# Crystal selection by longitudinal speed of sound among crystals of space group P4/mmm

Target: longitudinal speed of sound of 7.4 km/s, tolerance 0.1 km/s. Candidates: 9 crystals of space group P4/mmm. Method: PBEsol. Program: Quantum ESPRESSO 7.5. Calculations are made one candidate at a time. The volume per atom of each candidate, known from earlier calculations, is listed below.

```
candidate  volume per atom (Å³)
VPd                        13.6
ZrTaC2                     11.7
AlCuRh2                    12.8
La2TeS                     28.9
La2PS                      25.6
K2HF                       19.6
TiNbC2                     10.5
PtRh                       14.2
TaRh2Ir                    14.4
```

For crystals of space group P4/mmm, earlier results indicate that volume per atom and longitudinal speed of sound mostly move in opposite directions: a larger volume per atom goes with a lower longitudinal speed of sound. This relation is used to select candidates.

1. The search begins with K2HF, which gives 4.6 km/s.
2. Since the value falls short of the target, the search moves to a smaller volume per atom. ZrTaC2, at 11.7 Å³, gives 7.4 km/s.

This crystal is the one sought, and the search ends.